### Matching a desired density within a set of crystals of space group P-62m

The question here is which of 8 crystals of space group P-62m has a density of 2.725 g/cm³, to within 0.200 g/cm³. I calculated the density of the candidates one after another with r2SCAN, using the unnamed plane-wave code. The following table lists the mean atomic mass, already known for every candidate.

```
candidate	mean atomic mass (u)
Ca2H3NO6	16.1
Ta2NbN3	82.8
Pt2Ge	154.3
TiNbSi	56.3
ZrRuAs	89.1
YAgSn	105.2
YAgSi	75.0
YAgGe	89.8
```

I chose candidates using a trend seen in earlier results for crystals of space group P-62m: those with a higher mean atomic mass mostly also have a higher density. I began with ZrRuAs and found a density of 9.016 g/cm³. This is too high, so I turned to a crystal with a lower mean atomic mass: Ca2H3NO6, whose mean atomic mass is 16.1 u. It gave 2.774 g/cm³. This agrees with 2.725 g/cm³ within the tolerance, so no further candidates needed to be examined.